The task is to find which of 12 crystals that contain hafnium has a formation energy of −1.04 eV/atom, within 0.09 eV/atom. For this, the formation energy of one candidate after another is calculated with HSE06, using VASP 6.6.1. The table below gives the mean nearest-neighbour distance for each candidate, as obtained in earlier calculations.

```
candidate	structure	mean nearest-neighbour distance (Å)
BaHfN2	P4/nmm	2.224
HfTiSe4	Pc	2.554
Hf3TiSe8	P1	2.595
HfSiO4	I4_1/amd	1.703
MgHfN2	I4_1/amd	2.184
La2MgHfO6	R-3	2.121
HfZnO3	R-3	2.031
Ca2HfO4	I4/mmm	2.078
Ba2HfTiO6	P4/mmm	2.167
CaHfN2	R-3m	2.289
HfPd3	Cu3Au type	2.810
HfGeO4	I4_1/amd	1.798
```

For crystals that contain hafnium, the mean nearest-neighbour distance and the formation energy have mostly risen together in earlier results: a larger mean nearest-neighbour distance went with a higher formation energy. The next candidate is chosen on this basis.

The first candidate is Ba2HfTiO6, for which a formation energy of −3.40 eV/atom is obtained.

The result lies below the target. For this reason HfPd3 is taken next, as its mean nearest-neighbour distance is larger (2.810 Å). A value of −1.04 eV/atom is obtained.

With this crystal the target is reached, so no further candidates need to be calculated.